## Target formation energy for GeSnSb4Te8 (Cm): a scan over share of Te replaced by S

The target is a formation energy of -0.2761 eV/atom for GeSnSb4Te8 (Cm), with a tolerance of 0.0080 eV/atom. The setting varied is the share of Te replaced by S. Each run uses LDA in CP2K 2026.2. Calculations could be carried out at 0, 37.5, 50 and 75 % and at no other settings.

A first calculation at 50 % returns -0.1908 eV/atom.
The value exceeds the target. A second run at 37.5 % is needed to find the direction. It yields -0.1701 eV/atom.
That step led away from the target. So the next setting is 75 %, in the opposite direction. The result is -0.2771 eV/atom.
This is close enough to the target value of -0.2761 eV/atom. The search therefore ends.

All runs are collected in the following table. They appear in the order in which they were carried out.

| share replaced (%) | formation energy (eV/atom) |
|---|---|
| 50 | -0.1908 |
| 37.5 | -0.1701 |
| 75 | -0.2771 |